A survey of crystals of space group I4/mmm for a prescribed c-axis thermal expansion coefficient at 300 K

Among 12 crystals of space group I4/mmm, a crystal is sought with a c-axis thermal expansion coefficient at 300 K of 11.6 ×10⁻⁶/K, within a tolerance of 0.3 ×10⁻⁶/K. The c-axis thermal expansion coefficient at 300 K of each candidate is calculated in turn with PBEsol, using VASP 6.6.1. Previous calculations supply the following values of the shear modulus for the candidates.

```
candidate,shear modulus (GPa)
HfPd2,42.5
Al2GaN3,195.6
Ba2Hg,10.7
NbGa3,97.5
NbMo2,105.3
Sc3GaN4,145.4
Ca2As,32.6
Au2Sn,23.9
Sc3AlN4,165.1
Sc3InN4,138.7
Na2HgO2,22.8
TaNi2,81.3
```

In earlier results for crystals of space group I4/mmm, the shear modulus and the c-axis thermal expansion coefficient at 300 K mostly move in opposite directions, those with a higher shear modulus having a smaller c-axis thermal expansion coefficient at 300 K. This serves as a guide to the choice.

For Sc3AlN4, the first candidate, the calculation yields 4.8 ×10⁻⁶/K. Since the value falls short of the target, the next candidate should have a lower shear modulus. The choice falls on Ba2Hg (10.7 GPa), which gives 14.5 ×10⁻⁶/K. Drawing a straight line through the two most recent results, the target corresponds to a shear modulus of approximately 56.9 GPa. The closest remaining candidate is HfPd2, at 42.5 GPa, which gives 11.4 ×10⁻⁶/K. With this value, the crystal meets the target of 11.6 ×10⁻⁶/K and the search is complete after three runs.